This section determines the biaxial strain in the (111) plane at which the mean nearest-neighbour distance of CsPbBr3 (cubic perovskite) reaches 3.1554 Å, within 0.0010 Å. The question is answered by calculations with PBEsol in GPAW 26.7.0. The set of permitted settings comprises -1.5, 0, +1.5 and +3 % and nothing beyond these.

A first calculation is carried out at +3 % and returns 3.1779 Å. The result so far is too high. The relation that stretching a crystal usually moves its atoms apart determines the side on which the search continues, and the calculation at 0 % yields 3.1742 Å.

The last step went in the right direction but not far enough. The next run is therefore made at −1.5 %, further along, and gives 3.1553 Å. The target is thereby reached within the tolerance, and the search closes after three runs. The exact target of 3.1554 Å would, according to interpolation between the runs, be attained at about −1.49 %.